Here is a search problem. Which of these 10 crystals of space group C2/m has a mean nearest-neighbour distance of 2.755 Å to within 0.040 Å? We answer it with UPET at the PET-OMat-S+D3(BJ) level, one candidate after another. To guide the choice, we use the mean atomic mass, which is known for all candidates:

```
candidate  mean atomic mass (u)
NbBiI8                    131.7
NbBiCl8                    58.5
ZrHfO4                     55.6
Li4BrCl3                   26.8
Sb4Te3Se3                 110.7
LiCrO2                     22.7
Zr2Al2O7                   31.7
ZrHf3Se8                  104.9
VPO5                       23.1
HfTi3O8                    37.5
```

For crystals of space group C2/m, earlier results show the mean atomic mass and the mean nearest-neighbour distance mostly rising together, so a higher mean atomic mass suggests a larger mean nearest-neighbour distance. That guides our choice. As a first try we take HfTi3O8. The calculated mean nearest-neighbour distance is 1.970 Å. This is too low, so a crystal with a higher mean atomic mass is chosen next: ZrHf3Se8, with a mean atomic mass of 104.9 u. It gives 2.670 Å. The last two results define a straight line that meets the target at a mean atomic mass of around 113.1 u. The nearest remaining crystal is Sb4Te3Se3 (110.7 u), which gives 2.893 Å. The search ends without finding a suitable crystal. By our rule and the values computed so far, the mean atomic mass should lie between 104.9 u and 110.7 u, yet none of the remaining candidates falls there. The closest result was for ZrHf3Se8, which gave 2.670 Å.